Selecting from films with (110) faces by electron affinity

This section searches 13 films with (110) faces for one with an electron affinity of 3.919 eV, within 0.100 eV, calculating one candidate at a time with PBE in GPAW. All calculations use structures relaxed beforehand with PBEsol.

Earlier calculations give the following values of band gap for the candidates.

```
candidate    crystal structure                    film  band gap (eV)
AlAs(110)          zinc blende                  18.1 Å          0.930
ZrNF(110)         half-Heusler                   9.1 Å          2.889
InAlN2(110)              I-42d                   5.0 Å          0.712
PtSnS4(110)               Imma                  10.2 Å          0.578
SiO2(110)                    –  11 Å, O at the surface          4.285
Na2PS3(110)               C2/m                  16.7 Å          2.816
K2SiF6(110)              Fm-3m                   5.7 Å          6.565
LiZnN(110)        half-Heusler                  10.3 Å          0.628
ZnSe(110)          zinc blende                  11.9 Å          1.790
Pb2SeS(110)             P4/mmm                   9.0 Å          0.694
MgCdS2(110)             P4/mmm                  13.3 Å          0.215
SnC(110)           zinc blende         8.9 Å, H-capped          1.846
CdTe(110)          zinc blende                  13.8 Å          1.318
```

Guiding the choice is a trend seen in earlier results for films with (110) faces: a larger band gap mostly goes with a smaller electron affinity.

1. The first candidate is SiO2(110), with an electron affinity of 3.600 eV.
2. For ZrNF(110), chosen for its smaller band gap of 2.889 eV after a result that was too low, the calculation gives 1.946 eV.
3. Against the rule of thumb, ZrNF(110) moved the result away from the target. Clearly the band gap is not the only factor, and the search goes on. Since the result is too low, the next candidate has a smaller band gap. MgCdS2(110), with 0.215 eV, gives 4.541 eV.
4. The last two results, joined by a straight line, point to a band gap of about 0.856 eV. Taking AlAs(110) (0.930 eV), the closest remaining, gives 4.262 eV.
5. From a linear estimate through the last two results, the target lies near a band gap of 1.809 eV. The closest remaining candidate is ZnSe(110), at 1.790 eV, which gives 3.861 eV.

This is the crystal that was looked for, and the search ends here.